Calculations with G0W0@PBE in ABINIT are used to find the strain along [001] under uniaxial stress at which the minimum direct gap of GeSnO4 (Cmmm) comes to 2.275 eV, within 0.030 eV. The crystal structures had been relaxed with PBEsol before these calculations. Only the settings -3, -1.5, 0, +1.5 and +3 % are available for runs.

The search starts at 0 %, with a result of 2.570 eV. With the result too high and only one point so far, a second run at -3 % is needed. It yields 2.876 eV. A linear estimate from the last two results places the target near +2.9 %, so the next run is at +3 %, the closest setting. It gives 2.259 eV. This meets the target of 2.275 eV within the tolerance, and no further runs are needed.